Looking for the pressure that puts the lattice parameter b of ZnCdF4 (Cmmm) at 6.8311 Å to within 0.0100 Å, using PBEsol calculations in GPAW. The available settings are limited to 0, 3, 6, 9 and 12 GPa, and the answer must be sought among these.

We started at 0 GPa and got 6.9966 Å. 6 GPa is the next setting to try, since the current value is too high and pressure usually shortens the lattice parameters. It comes out at 6.8347 Å. Close enough to 6.8311 Å, so we're done.